In this exercise we search among 10 crystals with the zinc-blende structure for one whose band gap is 1.40 eV within 0.08 eV. Each candidate is calculated in turn with SCAN in VASP. We start from structures that had already been relaxed with PBEsol. For each candidate we already know the mean atomic mass, as shown in the following table.

| candidate | mean atomic mass (u) |
|---|---|
| HgTe | 164.1 |
| CdTe | 120.0 |
| YO | 52.5 |
| AlSb | 74.4 |
| CdS | 72.2 |
| InSb | 118.3 |
| CdSe | 95.7 |
| GaN | 41.9 |
| BeS | 20.5 |
| GaP | 50.3 |

For crystals with the zinc-blende structure, earlier results indicate that mean atomic mass and band gap mostly run against each other. A higher mean atomic mass tends to mean a smaller value of band gap, and we let this steer the search.

For InSb, our first candidate, the result is 0.00 eV.

This is too low, so we turn to a crystal with a lower mean atomic mass: CdS, whose mean atomic mass is 72.2 u. It gives 1.53 eV.

If the last two results are joined by a straight line, the target falls at a mean atomic mass of about 76.1 u. The remaining candidate closest to this is AlSb, with 74.4 u, and we find 1.39 eV.

We have therefore found the crystal we were looking for, after three runs in total.